The question is at which strain along [1-100] under uniaxial stress the minimum direct gap of BN (P-6m2) reaches 3.94 eV, within 0.01 eV. This is answered by calculations with GFN1-xTB in tblite. Apart from 0, +1, +2 and +3 %, no settings are accessible to the runs.

Starting at +2 %, the result is 3.91 eV.

Too low a value is obtained. To find the direction, a further run was made at +1 %, with a result of 3.94 eV. That lies within the tolerance, and no further runs were needed.